To find a crystal among 17 crystals that contain molybdenum with a shear modulus of 67.7 GPa to within 1.0 GPa, sequential PET-OMAD-S+D3(BJ) calculations were carried out in UPET 0.3.1.

Prior calculations supplied the mean nearest-neighbour distance for the candidates, which is tabulated as follows.

\begin{tabular}{lrr}
\hline
candidate & structure & mean nearest-neighbour distance (Å) \\
\hline
MoTeSe & Pmma & 2.5641 \\
WMo3S8 & P-6m2 & 2.3813 \\
MoTeSe & Cm & 2.5685 \\
WMoTe3S & Pmn2\_1 & 2.5981 \\
BaSrZnMoO6 & F-43m & 2.1039 \\
WMo3S8 & Imm2 & 2.3803 \\
WMoSe2S2 & Pm & 2.4216 \\
W2MoSi6 & C222 & 2.5303 \\
Mo4Te5S3 & Pm & 2.5108 \\
WMo2Se4S2 & Cm & 2.4466 \\
WMoTeSe2S & Pm & 2.4979 \\
Mo4TeSe4S3 & Cm & 2.4647 \\
WMo3S8 & Pmm2 & 2.3804 \\
W2Mo2SeS7 & Pm & 2.3911 \\
W2Mo2TeSe6S & P3m1 & 2.5039 \\
W3MoSe2S6 & Cm & 2.4054 \\
W2MoTeS5 & Cm & 2.4155 \\
\hline
\end{tabular}

The selection relied on a trend observed earlier for crystals that contain molybdenum: where the mean nearest-neighbour distance was larger, the shear modulus was mostly lower.

The search started with W2Mo2TeSe6S and obtained 47.0 GPa. The result fell short of the target, so a candidate with a smaller mean nearest-neighbour distance was calculated next. For W3MoSe2S6, with 2.4054 Å, the result was 52.7 GPa. A linear estimate from the last two results indicated a mean nearest-neighbour distance of about 2.1462 Å. The nearest remaining candidate, BaSrZnMoO6 (2.1039 Å), yielded 67.8 GPa. The result met the target of 67.7 GPa within the tolerance, and this crystal was taken as the one sought.